This section searches 13 crystals that contain zinc for one with a minimum direct gap of 2.7 eV, within 0.1 eV, calculating one candidate at a time with PBEsol in SIESTA 5.4.2. Structural relaxation preceded the calculations and was done with r2SCAN.

Below, each candidate appears with its known mean atomic mass.

```
candidate     structure  mean atomic mass (u)
Zn4PbTe4Se          R3m                105.81
Mg2Zn3O5           Imm2                 32.47
Mg4ZnO5            C2/m                 24.26
MgZnO2             C2/m                 30.42
Zn2CdHg2Te5        Imm2                128.23
Mg4ZnO5          I4/mmm                 24.26
ScZnGaO4            R3m                 34.87
ZnWPb2O6          Fm-3m                 75.96
MgZnGa2In2O8         Pm                 41.91
Zn4TeSe2S            Cm                 72.39
ZnSiO3             Imm2                 28.29
MgZnCd2Te4           Pm                103.11
Mg5ZnO6            C2/m                 23.57
```

In earlier results for crystals that contain zinc, those with a higher mean atomic mass were mostly the ones with a smaller minimum direct gap. This is used to pick the next candidate.

Starting with MgZnGa2In2O8, the calculation gives 1.7 eV. The next candidate, Mg4ZnO5 (C2/m), has a lower mean atomic mass (24.26 u), as the last result was too low. It gives 4.0 eV. A straight line through the last two results puts the target at a mean atomic mass of about 34.24 u. Of the candidates left, ScZnGaO4 comes nearest (34.87 u), and it gives 2.5 eV. Next is Mg2Zn3O5, with a mean atomic mass of 32.47 u, closest among the remaining candidates to the estimate of 33.46 u from a straight line through the last two results. It gives 1.5 eV. Against the rule of thumb, Mg2Zn3O5 moved the result away from the target. Clearly the mean atomic mass is not the only factor, and the search goes on. For ZnSiO3, chosen for its lower mean atomic mass of 28.29 u after a result that was too low, the calculation gives 2.7 eV. The target of 2.7 eV is met within the tolerance by this crystal, and no further candidates are needed.